This section looks at the volume per atom of HfSi2GeO8 (Imm2). We look for the pressure where it equals 8.94 Å³, within 0.04 Å³. All runs use SevenNet-l3i5 in SevenNet. Only the following settings are possible for the runs: 0, 5, 10 and 20 GPa.

The first run is at 0 GPa. It gives 9.64 Å³. It is known that pressure lowers the volume per atom. The current value is too high, so the next setting was 10 GPa. This run gave 9.25 Å³. We draw a straight line through the last two results. It meets the target at about 17.9 GPa. So we run at 20 GPa, the closest available setting, and get 8.92 Å³. So the target of 8.94 Å³ is met within the tolerance. It took three runs.